# A search among films that contain tantalum for a given density of states near the Fermi level

This search looks among 10 films that contain tantalum for one with a density of states near the Fermi level of 0.48 states/eV per atom, within 0.02 states/eV per atom. Candidates are calculated one by one with PBEsol in VASP.

For each candidate, earlier calculations provide the mean nearest-neighbour distance. These values are given in the table.

```
candidate       crystal structure                     film  mean nearest-neighbour distance (Å)
TaInSe2(11-20)              P-6m2                    8.5 Å                               2.6278
TaSi2(0001)                P6_222                   10.9 Å                               2.5755
TaN(10-10)                  P-62m                   15.0 Å                               2.0341
TaVC2(110)                 P4/mmm                   10.8 Å                               2.0890
HfTaC2(110)                P4/mmm                    9.0 Å                               2.1845
TiTaSi4(001)                 P2/c                    8.3 Å                               2.5054
Ta3Ag(001)                      –  13 Å, Ag at the surface                               2.8136
TiTa2Ru3(101)              P4/mmm                    8.7 Å                               2.5768
TaAlOs2(110)              Heusler                    6.5 Å                               2.6070
TiTaSi2(100)                 Immm                    5.3 Å                               2.5626
```

For films that contain tantalum, earlier results link the mean nearest-neighbour distance and the density of states near the Fermi level. A larger mean nearest-neighbour distance mostly means a higher density of states near the Fermi level. The choice of candidates follows this rule.

TaSi2(0001) is the first candidate. It gives 0.71 states/eV per atom.

Too high. A crystal with a smaller mean nearest-neighbour distance is next. HfTaC2(110) has 2.1845 Å and gives 0.21 states/eV per atom.

The result is below the target. The next choice is TiTaSi4(001), with a larger mean nearest-neighbour distance of 2.5054 Å. It gives 0.53 states/eV per atom.

The search ends without a match. From the results so far and the search rule, the wanted crystal should have a mean nearest-neighbour distance between 2.1845 Å and 2.5054 Å. No untried candidate lies in that range. The closest result was that of TiTaSi4(001), at 0.53 states/eV per atom.